### Effect of biaxial strain in the (11-20) plane on the volume per atom of GaN (wurtzite)

Calculations with Tersoff in LAMMPS locate the biaxial strain in the (11-20) plane that brings the volume per atom of GaN (wurtzite) to 11.54 Å³, within 0.02 Å³. The runs are restricted to 0, +1.2, +2.4 and +3.6 %.

Run one, at 0 %, gives 11.38 Å³. The value so far is too low. Since stretching a crystal usually gives it more volume, the next run uses +1.2 %, which gives 11.54 Å³. The target of 11.54 Å³ is thus met within the tolerance.